r2SCAN+D3(BJ) calculations with VASP locate the number of layers giving WMoSe2S2 (Cm) a minimum direct gap of 1.48 eV (tolerance 0.01 eV). The accessible settings are restricted to 1, 2, 3 and 5 layers.

A first calculation at 2 layers yields 1.56 eV.

This is too high, and one run does not show the direction, so a second run follows at 5 layers. It gives 1.48 eV.

This meets the target of 1.48 eV within tolerance, ending the search after two runs.